At which biaxial strain in the (001) plane does SrRuO3 (I4/mcm) attain a density of states near the Fermi level of 0.432 states/eV per atom within 0.002 states/eV per atom? I address this question with PBE in VASP. I could only run calculations at -1, 0, +1 and +2 %, so the answer is restricted to these settings.

The initial run at 0 % gives a value of 0.437 states/eV per atom. The value lies above the target. With only one point I cannot tell the direction, so I try -1 % next and obtain 0.431 states/eV per atom. This matches the target of 0.432 states/eV per atom within the tolerance, so I stopped the search after two runs. An interpolation between the runs places exactly 0.432 states/eV per atom near -0.83 %.